**Identifying a crystal with a target formation energy among crystals of three elements**

We sought, among 12 crystals of three elements, a crystal with a formation energy of −1.2877 eV/atom to within 0.0800 eV/atom. Candidates were calculated one after another with PBE using Quantum ESPRESSO.

Below, each candidate is listed together with its known mean atomic mass.

```
candidate  structure  mean atomic mass (u)
NiWSi4          C2/m                 59.15
GeSn3C2         P3m1                 75.46
K3SbS4           R3c                 45.91
Na2PtAs2        Cmcm                 78.18
Na2PdAs2        Cmcm                 60.45
MgV2O4          Cmcm                 27.17
Li8CoSe6      P6_3cm                 39.22
In2MoO6     P4_2/mnm                 46.84
CaZn3Te4        Amm2                 93.33
TaInO2         P-6m2                 81.94
AuGe2Pb2        Aea2                151.33
Ge2Sb2Te5         P1                114.09
```

Earlier results for crystals of three elements show that those with a higher mean atomic mass mostly have a higher formation energy. This trend was used to guide the choice among the candidates. For AuGe2Pb2, the first candidate, the calculation yields 0.0552 eV/atom. To lower the result, we selected a crystal with a lower mean atomic mass: CaZn3Te4, at 93.33 u. Its calculation yields −0.6172 eV/atom. Fitting a straight line to the last two points, the target corresponds to a mean atomic mass near 35.49 u. Li8CoSe6, at 39.22 u, is the nearest candidate left and yields −0.9407 eV/atom. Since the result is too high, MgV2O4, whose mean atomic mass is lower at 27.17 u, was calculated next, giving −2.3284 eV/atom. The search concluded without a match. On the basis of the results obtained and the rule that guided the selection, the desired crystal should have a mean atomic mass between 27.17 u and 39.22 u, but none of the untried candidates falls within this interval. The closest result was that of Li8CoSe6, at −0.9407 eV/atom.